Finding the biaxial strain in its plane that gives GeSnBi4Te8 (single layer) a chosen electron affinity

The task here is to find the biaxial strain in its plane that brings the electron affinity of GeSnBi4Te8 (single layer) to 4.61 eV, with a tolerance of 0.02 eV. The answer comes from calculations with HSE06@PBE using GPAW 26.7.0. Before these calculations, the structures had been relaxed with another method, r2SCAN. Calculations are available only at the following settings: 0, +1.2, +2.4 and +3.6 %.

The search begins at +1.2 %, where the result is 4.30 eV. This is too low, and a single run does not show which way to go. So a second run is made at +3.6 %. It gives 4.62 eV. This lies close enough to the target, and we stop here. For exactly 4.61 eV, interpolation between the runs gives about +3.53 %.